## Finding the biaxial strain in the (001) plane that gives FeN (zinc blende) a chosen volume per atom

The volume per atom of FeN (zinc blende) is to reach 9.235 Å³ within 0.010 Å³. The biaxial strain in the (001) plane needed is found by calculations with PBEsol in VASP 6.6.1. Only the settings -2.4, -1.2, 0, +1.2 and +2.4 % are available for runs.

At -1.2 %: 9.123 Å³. The value so far is too low. Since stretching a crystal usually gives it more volume, the next setting is +1.2 %, which gives 9.235 Å³. The search is complete after two runs, as this result lies within tolerance.